Which of 11 crystals of three elements comes to an estimated Vickers hardness of 9 GPa, give or take 1 GPa? To find out, MACE-MPA-0 calculations in MACE 0.3.16 are run for one candidate at a time.

Earlier calculations have already provided the bulk modulus of every candidate, summarised in the table that follows.

```
candidate  structure  bulk modulus (GPa)
B3P2N           Imm2                 182
Al4As3P           Pm                  86
Si4SnC5         Imm2                 195
In5AsP4        I-4m2                  66
AlGa4As5         R3m                  69
Ga4AsP3        P-43m                  79
GaIn2P3         P3m1                  69
GeSn2N4           Pm                 130
B7Sb3P4          R3m                 136
B6Sb5As           Cm                 118
In4SbP3        I-42m                  60
```

Earlier results for crystals of three elements show that those with a higher bulk modulus mostly have a higher estimated Vickers hardness, and this guides the choice of candidates.

First to be calculated is AlGa4As5, which comes out at 5 GPa. To bring the result up, a crystal with a higher bulk modulus is needed, and B6Sb5As, with a bulk modulus of 118 GPa, gives 8 GPa. The value is close enough to the target of 9 GPa, so the search ends with this crystal.